## Searching point defects in crystals that contain nitrogen for a chosen defect formation energy

Among 11 point defects in crystals that contain nitrogen, we look for one with a defect formation energy of 1.2 eV, within 0.2 eV. We calculate candidates one by one with PET-OMat-S in UPET.

The next table collects the outward shift of the neighbours for each candidate, as found in earlier calculations.

| candidate | crystal structure | defect | mean outward shift of neighbours (Å) |
|---|---|---|---|
| ZrN | Cmcm | Zr vacancy, +2.25% biaxial strain in the (10-10) plane, cell of 31 atoms | 0.12 |
| ScAlGa2N4 | P-42m | Al-on-Sc antisite, cell of 32 atoms | -0.15 |
| HfTiNb2N4 | Pmm2 | N vacancy (next to 2 Hf, 2 Nb and 2 Ti), cell of 31 atoms | 0.02 |
| TaRuN | P4/nmm | Ru vacancy, cell of 23 atoms | -0.01 |
| Sc3AlN4 | P2/m | N vacancy (site 6 of 6), cell of 31 atoms | 0.05 |
| Hf2CN | P-3m1 | Hf vacancy, cell of 35 atoms | 0.14 |
| Si3N4 | P6_3/m | N vacancy (site 1 of 2), cell of 41 atoms | -0.05 |
| Zr3NbN4 | I4/mmm | Zr vacancy (site 3 of 3), cell of 31 atoms | 0.06 |
| HfTi2N3 | P-3m1 | N vacancy (next to 6 Ti), cell of 23 atoms | 0.09 |
| Al2B3N5 | Cm | Al vacancy (site 2 of 2), cell of 29 atoms | 0.06 |
| TaNbCN | Pmm2 | C vacancy, cell of 31 atoms | 0.02 |

The choice follows a trend seen in earlier results for point defects in crystals that contain nitrogen. Those with a larger outward shift of the neighbours mostly have a higher defect formation energy.

Our first choice, the C vacancy in TaNbCN, yields 2.1 eV. The value is too high. Next comes the Ru vacancy in TaRuN, whose outward shift of the neighbours of -0.01 Å is smaller, and it gives 1.2 eV. That value matches the target, 1.2 eV, and the search ends after two runs.